For Al (fcc), we look for the biaxial strain in the (001) plane at which the volume per atom comes to 16.73 Å³, allowing a deviation of 0.02 Å³. Each run uses EAM in LAMMPS. Calculations are available only at the following settings: -1.5, -0.75, 0, +0.75 and +1.5 %.

A first calculation at +1.5 % returns 16.84 Å³. So far the result is too high. We know that stretching a crystal usually gives it more volume. Following that, the next run uses 0 % and yields 16.61 Å³. Fitting a straight line to the last two results puts the target at roughly +0.78 %. Running at +0.75 %, the nearest setting, gives 16.72 Å³. Since this result is within the tolerance of the target, no further run is needed.